Here the aim was a density of 6.8 g/cm³, within 0.2 g/cm³, among 9 crystals of three elements. Each candidate was calculated in turn at the PBEsol level in the unnamed code.

Known values of the mean atomic mass for all candidates are given in the following table.

| candidate | mean atomic mass (u) |
|---|---|
| HfSnO4 (Pmma) | 60.2 |
| GeSn2C2 (Imm2) | 66.8 |
| Al6SbP5 (P3m1) | 36.5 |
| PtSiGe (half-Heusler) | 98.6 |
| ScTaO4 (Pmn2_1) | 48.3 |
| TiWO5 (Amm2) | 44.5 |
| Sn2PbO4 (P4_2/mbc) | 72.7 |
| Nb3CN2 (I4/mmm) | 53.1 |
| Ti3CdN (Pm-3m) | 54.0 |

In earlier results for crystals of three elements, those with a higher mean atomic mass were mostly found to have a higher density, and the candidates were selected accordingly. The first candidate, Ti3CdN, gives a density of 6.3 g/cm³. Next, HfSnO4 was chosen for its higher mean atomic mass of 60.2 u, since the previous value was too low. It yields 4.9 g/cm³. For HfSnO4, the value departs from the target despite the rule of thumb, showing that the mean atomic mass is not all that matters. We proceeded with the search. Next, Sn2PbO4 was chosen for its higher mean atomic mass of 72.7 u, since the previous value was too low. It yields 6.8 g/cm³. This crystal is therefore the one sought, and the search ended after three runs.